Searching among films that contain indium for a given work function

The question addressed here is which of 13 films that contain indium has a work function of 4.581 eV, within 0.030 eV. The work function is calculated with PBE in VASP for one candidate at a time.

The mean nearest-neighbour distance of each candidate, known from earlier calculations, is listed in the following table.

| candidate | crystal structure | film | mean nearest-neighbour distance (Å) |
|---|---|---|---|
| La3Al2Ga3In(100) | – | 13 Å, In at the surface | 2.877 |
| MnAlInCu(110) | P4mm | 8.4 Å | 2.608 |
| InNi4Sb(11-20) | P-6m2 | 4.3 Å | 2.530 |
| InBi(100) | P4/nmm | 19.9 Å | 3.126 |
| In2Ni3Sb2(001) | C2/m | 5.1 Å | 2.540 |
| In4CoAu(11-20) | R-3m | 4.5 Å | 2.657 |
| InAg3(11-20) | P-6m2 | 9.2 Å | 2.859 |
| GaInSb2(010) | Cm | 11.6 Å | 2.918 |
| Al2InN3(10-10) | P-3m1 | 7.9 Å | 1.942 |
| SrIn2Pt(001) | Cmcm | 12.0 Å | 2.886 |
| InNi2(001) | – | 7 Å, Ni at the surface | 2.445 |
| InCuO2(10-10) | R-3m | 3.9 Å | 1.872 |
| ScInCu2(110) | Heusler | 9.1 Å | 2.753 |

Earlier results for films that contain indium show that those with a larger mean nearest-neighbour distance mostly have a smaller work function, and this trend guides the choice of candidates.

For the first candidate, MnAlInCu(110), the result is 4.388 eV. The result is too low, so a candidate with a smaller mean nearest-neighbour distance is needed, and InNi2(001), at 2.445 Å, gives 4.054 eV. The result for InNi2(001) moved away from the target, contrary to the rule of thumb, which shows that the mean nearest-neighbour distance is not all that counts. The search nevertheless continues. With the value too low, the next choice is Al2InN3(10-10), which has a smaller mean nearest-neighbour distance of 1.942 Å and gives 4.588 eV. With this result, the crystal in question is identified as the one that was sought, after three runs in total.